**Dependence of the density of ZrHfO4 (P-4m2) on biaxial strain in the (001) plane**

A search was made for the biaxial strain in the (001) plane that brought the density of ZrHfO4 (P-4m2) to 7.95 g/cm³, within 0.02 g/cm³, using calculations with PBE in VASP. Only the settings -1.2, 0, +1.2 and +2.4 % were accessible to the calculations.

The first run, at 0 %, gave 8.11 g/cm³. The current value was too high, and because stretching a crystal usually lowers its density, the search turned to the side this implied. At +2.4 % the result was 7.80 g/cm³. A straight line through the last two results reached the target at about +1.2 %. The nearest available setting was +1.2 %, which gave 7.96 g/cm³. This met the target of 7.95 g/cm³ within the tolerance, and no further runs were made.